Setting the lattice parameter a of PbSe (single layer) by adjusting the share of Se replaced by S

At which share of Se replaced by S does PbSe (single layer) attain a lattice parameter a of 4.202 Å within 0.008 Å? I address this question with revTPSS in VASP. Only the settings 0, 37.5, 50, 87.5 and 100 % could be computed, so the answer has to be chosen from among them.

I begin at 87.5 %, where I find 4.222 Å. The value lies above the target. With only one point I cannot tell the direction, so I try 50 % next and obtain 4.287 Å. Drawing a straight line through the two most recent results, I place the target at about 99 %. The calculation at 100 %, the closest setting available, yields 4.200 Å. This matches the target of 4.202 Å within the tolerance, so I stopped the search after three runs.